# Target maximum zone-centre phonon frequency without LO shift among crystals of space group R3m

Task: find which of 13 crystals of space group R3m has a maximum zone-centre phonon frequency without LO shift of 348.9 cm⁻¹ within 20.0 cm⁻¹, calculating the maximum zone-centre phonon frequency without LO shift with SevenNet-0 in SevenNet 0.13.0 for one candidate at a time.

Known bulk moduli of the candidates, from earlier calculations:

```
candidate     bulk modulus (GPa)
Si3Ge2Sn2C3                89.80
Al2CuAg                   107.33
Zn3CdHgS5                  60.53
CaPt3PbO8                 116.78
Sc2Al2SnC2                 84.31
CaMnS2                     43.50
TaSi4C5                   202.51
ZnCuSe2                    60.28
Al2Ga5Sb4As3               46.90
Li2Cd2PN                   63.46
Si3C                      105.11
Mg2Cd3SeS4                 49.82
Mg2Zn3Se2S3                59.12
```

Among crystals of space group R3m, a higher bulk modulus has mostly gone with a higher maximum zone-centre phonon frequency without LO shift in earlier results, and the choice follows this.

Start with Sc2Al2SnC2: 641.5 cm⁻¹. Too high. Next is CaMnS2, whose bulk modulus is lower (43.50 GPa). Result: 279.1 cm⁻¹. By a straight line through the last two results, the target lies at a bulk modulus of about 51.36 GPa, so Mg2Cd3SeS4 (49.82 GPa) is next: 335.2 cm⁻¹. This is the crystal sought. The search took three runs.